Among 16 crystals that contain phosphorus, I look for a formation energy of −0.68 eV/atom within 0.06 eV/atom. Each candidate is calculated in turn with PBE in VASP 6.6.1. The volume per atom of each candidate is known from earlier calculations and is listed in the table below.

| candidate | volume per atom (Å³) |
|---|---|
| NiAuP3 (C2/m) | 16.42 |
| Al2AsP (P2_1/m) | 22.89 |
| Al4Ga2Sb3As2P (Pm) | 26.23 |
| Cr2W2PN3 (P3m1) | 10.22 |
| Ba2Fe2CuP4 (Ibam) | 21.26 |
| Sr5SbP2O12 (P2/m) | 12.80 |
| Fe3PO7 (R3m) | 12.19 |
| Sr3Fe2Ni4P6 (Immm) | 16.93 |
| Mn3Cr3P2 (C2) | 11.24 |
| Ga3Sb2P (C222) | 26.68 |
| SmCo3P7 (R-3c) | 15.43 |
| Al4Ga4P7N (Cm) | 19.55 |
| In4As2PN (Cm) | 24.93 |
| In5BSbAs4P (Pm) | 27.17 |
| In2B2SbAs2P (Pmm2) | 21.46 |
| LiNiP (Pnma) | 12.52 |

Among crystals that contain phosphorus, a larger volume per atom has mostly gone with a higher formation energy in earlier results, and I rely on this to choose among the candidates.

1. For the first candidate, In5BSbAs4P, the calculation gives 0.01 eV/atom.
2. With the result above the target, I move to Ba2Fe2CuP4, whose volume per atom of 21.26 Å³ is smaller. The calculation gives −0.70 eV/atom.

I therefore take this crystal as the one I was looking for, since its result meets the target within the tolerance. In total I made two runs.